### The minimum direct gap of BaSe (rock salt) as a function of pressure

The target is a minimum direct gap of 2.084 eV for BaSe (rock salt), within 0.006 eV. We calculate with AM05 in Quantum ESPRESSO to locate the pressure that gives it. Runs are available at 0, 0.5, 1 and 2 GPa and at no other setting.

Our first run uses 0 GPa and returns 2.145 eV.

The opening run at the edge of the range returns a value above the target. That leaves settings on one side only, and 1 GPa comes next, with a result of 2.086 eV.

This is within the tolerance, so the search ends.